## Adjusting shear strain between [001] and [010] to set the band gap of BaTiO3 (Amm2)

Objective: find the shear strain between [001] and [010] at which the band gap of BaTiO3 (Amm2) reaches 2.66 eV within 0.02 eV. Each run is an r2SCAN calculation in the unnamed plane-wave code. Runs are available only at the following settings: 0, +1.8, +3.6 and +5.4 %.

The initial calculation at +3.6 % yields 2.39 eV. The value is too low, and the direction of change is not yet known. A second run at +1.8 % gives 2.56 eV. From a linear estimate the target lies at about +0.7 %. At 0 %, the nearest available setting, the value is 2.66 eV. The tolerance is met. No further runs are made.

Runs, in chronological order:

| strain (%) | band gap (eV) |
|---|---|
| 3.6 | 2.39 |
| 1.8 | 2.56 |
| 0 | 2.66 |